In this exercise we ask at which biaxial strain in the (001) plane the density of YMn2O4 (C2/c) reaches 4.60 g/cm³, within 0.01 g/cm³. We answer it with SevenNet-0 calculations in SevenNet. Only the settings -1, 0, +1 and +2 % are open to us, so we work with these.

As a starting point we take 0 %, which gives 4.64 g/cm³.

The value so far is too high. Since stretching a crystal usually lowers its density, the next setting should be +1 %. It gives 4.60 g/cm³. That is close enough to the target of 4.60 g/cm³, and we can stop.